Which of 11 films that contain aluminium has an electron affinity of 3.860 eV, within 0.030 eV? The electron affinity is calculated for one candidate at a time. The calculations use HSE06 in VASP 6.6.1. The structures came from an earlier relaxation. That relaxation used LDA.

Earlier calculations give the band gap of each candidate. The table lists them.

| candidate | crystal structure | film | band gap (eV) |
|---|---|---|---|
| InAlN2(110) | I-42d | 4.9 Å | 1.87 |
| AlSb(110) | zinc blende | 19.5 Å | 1.24 |
| Al2SbAs(11-20) | R3m | 18.7 Å | 1.13 |
| AlB3As2P2(11-20) | R3m | 8.5 Å | 1.11 |
| GaAlAs2(11-20) | R3m | 10.0 Å | 1.36 |
| AlP(110) | zinc blende | 5.8 Å | 1.05 |
| Al3GaAsP3(11-20) | R3m | 7.8 Å | 1.97 |
| Al2BiAs(11-20) | R3m | 8.4 Å | 1.21 |
| AlIn2As2P(010) | Cm | 6.2 Å | 1.07 |
| Al5InSb6(10-10) | P31m | 13.1 Å | 1.52 |
| Al3BAs4(11-20) | R3m | 3.8 Å | 2.24 |

Earlier results cover films that contain aluminium. In them, the electron affinity is mostly smaller where the band gap is larger. This helps decide which candidate to try.

AlIn2As2P(010) is calculated first. The result is 4.525 eV.

That is too high. So the next crystal should have a larger band gap. The choice is InAlN2(110), with a band gap of 1.87 eV. It gives 3.852 eV.

This is the crystal we were looking for.